Calculations with PET-MAD-S 1.6, performed in UPET 0.3.1, are used to determine the pressure at which Ca3H2I4 (I4/mmm) attains a lattice parameter c of 8.18 Å, within 0.03 Å. Calculations can be carried out only at the following settings: 0, 1.5, 3 and 6 GPa.

The first run, at 0 GPa, gives 8.59 Å.

At this stage the result was too high. It is known that pressure usually shortens the lattice parameters. Accordingly, the search moved to 1.5 GPa, where the calculated value was 8.36 Å.

Drawing a straight line through the two latest results gives about 2.7 GPa for the target. The run is made at 3 GPa, the nearest available setting, and yields 8.18 Å.

This result lies within the tolerance, and the search ended.